The task is to find the strain along [1-100] under uniaxial stress at which the density of Ag2F (CdI2 type) reaches 9.01 g/cm³, within 0.01 g/cm³. Calculations with PBEsol in VASP answer this. Calculations are available only at -1, 0, +1 and +2 %.

The starting point is +1 %. There the value is 9.04 g/cm³. A result that is too high calls for a change of setting. The change is chosen because stretching a crystal usually lowers its density. +2 % is taken next. It yields 9.01 g/cm³. This value is close enough to the target. The search is complete.